Finding a crystal with a set maximum zone-centre phonon frequency without LO shift among crystals that contain molybdenum

We searched 14 crystals that contain molybdenum for a maximum zone-centre phonon frequency without LO shift of 381.1 cm⁻¹ within 20.0 cm⁻¹, running PET-MAD-S 1.6 in UPET on one candidate at a time.

The volume per atom of each candidate was known from earlier calculations:

\begin{tabular}{lrr}
\hline
candidate & structure & volume per atom (Å³) \\
\hline
RuMoGe & P-6m2 & 14.56 \\
WMo3N4 & Fmm2 & 10.09 \\
Hf2Mo2CN3 & P-6m2 & 11.12 \\
ZrTa2Mo3C6 & P2/m & 10.98 \\
Pt9Mo & P-6m2 & 15.49 \\
WMoSi2Ge2 & P4mm & 14.15 \\
VMoC & I-4m2 & 11.87 \\
ReMoO6 & P4/mmm & 13.37 \\
CaHfMoO6 & F-43m & 13.65 \\
NbAl3Cu3Mo & Pm & 14.18 \\
ZrMoSi3Ge & Amm2 & 15.09 \\
PtRhMo6 & P4/mmm & 15.26 \\
TaWMoN3 & Amm2 & 10.33 \\
Nb3AlPtMo3 & Pmm2 & 16.30 \\
\hline
\end{tabular}

Earlier results for crystals that contain molybdenum showed that those with a larger volume per atom mostly had a lower maximum zone-centre phonon frequency without LO shift, and this guided the choice.

The maximum zone-centre phonon frequency without LO shift of ZrTa2Mo3C6, the first candidate, was 677.0 cm⁻¹. Since the result was too high, we chose CaHfMoO6, with a larger volume per atom of 13.65 Å³. It gave 958.2 cm⁻¹. CaHfMoO6 did not follow the rule of thumb, and its result moved away from the target. The volume per atom was clearly not all that mattered, and we kept going. To bring the value down, we picked Nb3AlPtMo3, with a larger volume per atom of 16.30 Å³, and obtained 321.9 cm⁻¹. Following a straight line through the last two points to a volume per atom of about 16.05 Å³, we chose Pt9Mo (15.49 Å³). The result was 239.7 cm⁻¹. Against the rule, the result for Pt9Mo was further from the target. Factors other than the volume per atom played a part, and the search went on. Since the result was too low, we chose NbAl3Cu3Mo, with a smaller volume per atom of 14.18 Å³. It gave 372.8 cm⁻¹. This was the crystal being looked for, and the search ended there.